At what uniaxial strain along x does the volume per atom of MoTe2 (P6_3/mmc) reach 24.46 Å³, within 0.04 Å³? Calculations with PBE+D3(BJ) in the unnamed plane-wave code are used to answer this. Only the settings 0, +0.6, +1.2, +1.8, +2.4 and +3 % may be used for the runs.

A first run at 0 % gives 24.17 Å³. The search has so far produced a value that is too low. Because stretching a crystal usually gives it more volume, it proceeds to +1.8 %, where the result is 24.60 Å³. The straight line through the two most recent results meets the target at about +1.21 %. The nearest possible setting is +1.2 %, and it gives 24.46 Å³. The setting +1.2 % gives 24.46 Å³, which meets the target. In all, three runs were needed.